Search for the strain along [1-100] under uniaxial stress that brings the transverse strain of NaSn2As2 (R-3m) to -0.41 %, within 0.04 %. The values are calculated with PET-MAD-S 1.6 in UPET. The set of possible settings is fixed. It consists of -1.5, -0.75, +0.75 and +1.5 %.

First run: -1.5 %, giving 0.40 %.

Because a crystal that is stretched in one direction usually shrinks across it and the current value is too high, the next setting to try is -0.75 %. This yields 0.20 %.

By a linear estimate the target lies near +1.54 %. The nearest setting available is +1.5 %. Result: -0.43 %.

That meets the tolerance, and the search stops after three runs.